# Which pressure gives ZrTiO4 (P-4m2) the wanted lattice parameter a

This entry records a search over pressure for ZrTiO4 (P-4m2). The target is a lattice parameter a of 3.4559 Å, within 0.0020 Å, and each run is a PBEsol calculation in VASP. The available runs cover 0, 3, 6 and 12 GPa and nothing in between.

The run at 0 GPa comes out at 3.4826 Å.

With the value too high, I used what is known from physics: pressure usually shortens the lattice parameters. That pointed me to 6 GPa, and the run gave 3.4569 Å.

This result meets the target within the tolerance, and two runs were enough.